## Reaching a set mean nearest-neighbour distance in LiAuS (Fddd) by varying the biaxial strain in the (100) plane

The question is which biaxial strain in the (100) plane gives LiAuS (Fddd) a mean nearest-neighbour distance of 2.4147 Å, to within 0.0005 Å. I answered it with PBE calculations in VASP. Runs are only available at 0, +1, +2 and +3 %.

The first run, at 0 %, gives 2.4084 Å. The value is too low, and since stretching a crystal usually moves its atoms apart, the next run uses +1 %. It gives 2.4114 Å. A linear estimate from the last two runs points to about +2.1 %, so I ran the nearest setting, +2 %: 2.4146 Å. 2.4146 Å at +2 % is close enough to 2.4147 Å. That took three runs.